The minimum direct gap of LaLuSO2 (P3m1) depends on the biaxial strain in the (0001) plane. Using PW91 in GPAW 26.7.0, we search for the setting that brings it to 2.803 eV, within 0.005 eV. All structures were first relaxed with PBE, and the calculations were then performed on them. Runs are available at -1.5, -0.75, 0, +0.75 and +1.5 % and at no other settings.

The first run, at 0 %, gives 2.777 eV. The result falls short of the target. With only one run, the direction is not yet known, so +1.5 % is tried next, giving 2.718 eV.

The last two runs suggest, by a linear estimate, a setting of about −0.66 %. The closest one available is −0.75 %, and it yields 2.801 eV. Since this is within the tolerance, the search is complete.